### Finding the biaxial strain in the (001) plane that gives Ti3NbO8 (C2/m) the volume per atom we want

Suppose we want the volume per atom of Ti3NbO8 (C2/m) to be 11.12 Å³, give or take 0.01 Å³. What biaxial strain in the (001) plane is needed? Calculations with PBE, using VASP, will tell us. Each calculation has to use one of the settings listed here: -0.75, 0, +0.75 and +1.5 %.

Our first calculation is at 0 %. The result is 11.05 Å³.

With the value currently too low, we can use the fact that stretching a crystal usually gives it more volume. This points us to +0.75 %, which gives 11.11 Å³.

The result is close enough to the target value of 11.12 Å³, so no further runs are needed.